We seek the biaxial strain in the (100) plane at which Ti2CN (Pmm2) has a volume per atom of 10.45 Å³, within 0.03 Å³. The answer comes from r2SCAN calculations in VASP. The calculations can be done at -1.2, 0, +1.2 and +2.4 % only.

The first run, at 0 %, gives 10.26 Å³. The value so far is too low. It is known that stretching a crystal usually gives it more volume. The next run therefore used +2.4 % and gave 10.66 Å³.

A straight line through the last two runs reaches the target at about +1.1 %. The nearest available setting is +1.2 %. It gives 10.46 Å³. This is close enough to the target of 10.45 Å³. The search stops here.

Each run is listed in the table below, in sequence.

| strain (%) | volume per atom (Å³) |
|---|---|
| 0 | 10.26 |
| 2.4 | 10.66 |
| 1.2 | 10.46 |